Target: a maximum zone-centre phonon frequency without LO shift of 933.06 cm⁻¹ for SiO2 (rutile), within 3.00 cm⁻¹. Setting: pressure. Method: PBE in Quantum ESPRESSO. The available settings are limited to 0, 3, 6, 9 and 12 GPa.

The first run, at 12 GPa, gives 956.00 cm⁻¹. Run one used an extreme setting, and its value was too high. That leaves settings on one side only, and 6 GPa comes next, giving 931.45 cm⁻¹. After two runs, the target is met at 6 GPa, where the result is 931.45 cm⁻¹.